Using PBE in VASP, we searched for the strain along [001] under uniaxial stress giving a volume per atom of 32.611 Å³ for GaIn3Sb3P (Pmm2), to within 0.020 Å³. Runs were possible only at 0, +1.2, +2.4 and +3.6 %.

We started at 0 %, which gave 32.213 Å³. Because stretching a crystal usually gives it more volume, and the value so far was too low, we moved to +1.2 %. It gave 32.341 Å³. A linear estimate from the last two runs put the target near +3.7 %, so we ran at +3.6 %, the closest setting available. It gave 32.612 Å³. The value was within the tolerance, which ended the search.